Setting the maximum zone-centre phonon frequency without LO shift of CdTe (zinc blende) by pressure

This memo tracks a search on CdTe (zinc blende). The pressure is varied until the maximum zone-centre phonon frequency without LO shift is 150.62 cm⁻¹ within 1.00 cm⁻¹. All runs use PBEsol in VASP. We can run at 0, 1, 2, 3 and 4 GPa and at no other setting.

The first run is at 0 GPa. It gives 141.64 cm⁻¹. The first run used a setting at the end of the range. Its result was too low. Only settings on one side remain. The next run uses 2 GPa. It gives 153.02 cm⁻¹. The results at 0 GPa and 2 GPa bracket the target. We run at 1 GPa. Result: 147.40 cm⁻¹. No setting meets the tolerance. The target 150.62 cm⁻¹ lies between the results for 1 GPa and 2 GPa, two neighbouring settings. Neither is close enough. The nearest is 2 GPa, with 153.02 cm⁻¹. A straight line between the two results reaches the target at about 1.6 GPa.